Using VASP 6.6.1 with PBEsol, we search for the strain along [001] under uniaxial stress at which the mean nearest-neighbour distance of AlTlF4 (P4/mmm) equals 1.983 Å within 0.001 Å. Calculations can only be run at the following settings: -1.5, 0, +1.5 and +3 %.

At 0 %, the first calculation gives 1.987 Å. At this stage the value is too high. We know that stretching a crystal usually moves its atoms apart, so we move to −1.5 % and obtain 1.982 Å. That is within the tolerance, so the search finishes after two runs.